Using PET-OMat-S in UPET, I look for the biaxial strain in the (001) plane at which Ti3Zn (Pmm2) reaches a volume per atom of 16.708 Å³, within 0.020 Å³. Runs are available at -1.5, -0.75, 0, +0.75 and +1.5 % and at no other settings.

At +0.75 %, the result is 16.587 Å³.

Result so far: too low. It is known that stretching a crystal usually gives it more volume, which points to +1.5 %. That run gives 16.712 Å³.

This meets the target within the tolerance, which ends the search after two runs.

Between the runs, an interpolation puts the exact value of 16.708 Å³ at about +1.476 %.